**Setting the band gap of BiI (C2/m) by varying the biaxial strain in the (001) plane**

The task is to find the biaxial strain in the (001) plane at which BiI (C2/m) has a band gap of 0.520 eV, to within 0.010 eV. Each run uses revPBE+D3 in SIESTA. Runs can only be done at 0, +1.5, +3 and +4.5 %. Nothing in between is available.

We start at 0 % and obtain 0.666 eV. With the first run at an extreme setting giving too high a value, there was only one way to go, and +3 % was run next, giving 0.517 eV. That is close enough to the target of 0.520 eV, so the search stops here after two runs.